This brief records a search for the biaxial strain in the (0001) plane that brings the mean nearest-neighbour distance of GaInN2 (P3m1) to 1.9859 Å, to within 0.0010 Å, using PET-OMAD-S as implemented in UPET. The admissible settings are limited to -1.5, -0.75, 0, +0.75 and +1.5 %.

A first calculation is made at 0 %, with the result 1.9964 Å. At this stage the result is too high. It is known that stretching a crystal usually moves its atoms apart. The search therefore moves to -1.5 %, where the value is 1.9861 Å. This meets the target within the tolerance. The search concludes after two runs.